The goal is a volume per atom of 10.85 Å³ for GaAlN2 (P-4m2), give or take 0.01 Å³. The question is what biaxial strain in the (001) plane gets there. We use PBEsol calculations in VASP to find out. Runs were possible at a fixed set of settings only. These were -1, -0.5, 0, +0.5 and +1 %.

At +0.5 %, the calculation gives 10.96 Å³. It is known that stretching a crystal usually gives it more volume. With the value too high, the search turns to -0.5 %. The result there is 10.87 Å³.

We keep going the same way, to -1 %. That gives 10.81 Å³. No setting hits the target. -1 % and -0.5 % sit next to each other, and their results bracket 10.85 Å³. Both miss by more than the tolerance allows. -0.5 % comes closest, at 10.87 Å³. Drawing a straight line between them puts the target near -0.67 %.

Below is a list of every run, from first to last.

```
strain (%)  volume per atom (Å³)
0.5                        10.96
-0.5                       10.87
-1                         10.81
```